### Searching crystals of three elements for a target band gap

The search covers 15 crystals of three elements. The goal is a band gap within 0.2 eV of 5.5 eV, computed with mBJ in VASP for one candidate after another. Before these calculations, the structures were relaxed with r2SCAN. The following table gives the mean atomic mass, already known, for each candidate.

| candidate | structure | mean atomic mass (u) |
|---|---|---|
| CdSnO3 | R-3 | 56 |
| Cu2PbO2 | C2/c | 73 |
| Y2AlN3 | Immm | 41 |
| Al2BN3 | P3m1 | 18 |
| Zr3TiO8 | Amm2 | 37 |
| VInO4 | Cmmm | 38 |
| Sn8Se5S3 | C2/m | 90 |
| CdGeAs2 | I-42d | 84 |
| GaInAs2 | P3m1 | 84 |
| MgZnO2 | Pmmn | 30 |
| YTaO4 | C2/c | 56 |
| ZnCdTe2 | P3m1 | 108 |
| YSc5N6 | Pmmm | 33 |
| ZnCS3 | R-3c | 35 |
| Al4As3P | R3m | 45 |

Among crystals of three elements, a higher mean atomic mass has mostly gone with a smaller band gap in earlier results, and the search uses this.

VInO4 is calculated first and gives 1.6 eV. To raise the value, the next choice has a lower mean atomic mass: MgZnO2, with 30 u, giving 4.2 eV. The value is too low. Moving to a lower mean atomic mass, we take Al2BN3, whose mean atomic mass is 18 u, and obtain 5.5 eV. This crystal is the match, and the search concludes.